Which pressure gives NaLiNb2O6 (R3) the electronic permittivity I want

I wanted the pressure at which NaLiNb2O6 (R3) has an electronic permittivity of 5.47, to within 0.01. To find it, I ran PBEsol in VASP 6.6.1. The only settings available for runs are 0, 2, 4 and 8 GPa.

First run: 8 GPa, result 5.54. Since the starting setting was already an extreme one and the result was too high, I could only move in one direction. The next run, with 2 GPa, gives 5.42. Drawing a straight line through the last two results puts the target near 4.5 GPa. So next is 4 GPa, giving 5.47. This lies within the tolerance, which ends the search after three runs.